Matching a target static permittivity within a set of crystals that contain hafnium

The question addressed is which of 10 crystals that contain hafnium reaches a static permittivity of 13.74, within 0.60. The static permittivity is obtained candidate by candidate from r2SCAN+D3(BJ) calculations in the unnamed plane-wave code.

Earlier calculations provide the band gap for every candidate, as given in the following table.

| candidate | band gap (eV) |
|---|---|
| HfGe5N8 (I-4) | 2.00 |
| La2MgHfO6 (R-3) | 4.86 |
| MgHfO3 (R-3) | 5.62 |
| HfCdO3 (R-3) | 3.63 |
| HfZnF6 (R-3) | 6.90 |
| HfSiSe4 (I4_1/amd) | 1.15 |
| HfSiS4 (I4_1/amd) | 2.06 |
| HfSiO4 (I4_1/amd) | 6.03 |
| Hf2GeN4 (I-42d) | 2.09 |
| Hf2SiGeO8 (I-4m2) | 5.74 |

In earlier results for crystals that contain hafnium, the crystals with a larger band gap mostly have a lower static permittivity. The search makes use of this. The first candidate is HfSiO4, with a calculated static permittivity of 11.48. As the result falls short of the target, the next candidate should have a smaller band gap. Hf2SiGeO8, at 5.74 eV, is chosen and yields 12.87. This is too low, so a crystal with a smaller band gap is taken next. The choice is MgHfO3, with a band gap of 5.62 eV, and it gives 13.57. It is thus the crystal that was sought, and the search ends here.